### Adjusting biaxial strain in the (11-20) plane to set the strain normal to the plane of CoPdSO (R3m)

The question was at which biaxial strain in the (11-20) plane the strain normal to the plane of CoPdSO (R3m) reached −1.05 %, within 0.20 %. It was answered with PBE calculations in CP2K 2026.2. Runs were available for -2, -1, +1 and +2 %, and only for these.

Starting at −2 %, the calculation returned 1.99 %. The result up to this point was too high, and a crystal that is stretched in a plane usually gets thinner across it. The search accordingly moved to −1 %, where the value was 0.97 %. From the last two runs, a linear estimate placed the target near +1.0 %. Since +1 % was the closest available setting, it was used, giving −0.93 %. The search ended here, since the result was within the tolerance.